# Tuning Mg4Zn3O7 (R-3m) to a chosen band gap by varying the pressure

We want to find the pressure that brings the band gap of Mg4Zn3O7 (R-3m) to 2.41 eV, give or take 0.01 eV, using LDA in CP2K. The geometries used here come from an earlier relaxation with r2SCAN. Runs can be done at 0, 2, 4 and 8 GPa, but not at any setting in between or beyond.

At 0 GPa, the first result is 2.28 eV. Starting at one end of the range gave a value below what we want. From here the search can only go one way, so we try 2 GPa. The result is 2.34 eV. From a straight line through the two latest results, the target should be reached at about 4.3 GPa. Running at 4 GPa, the nearest option, gives 2.41 eV. That meets the target of 2.41 eV. The search is complete after three runs.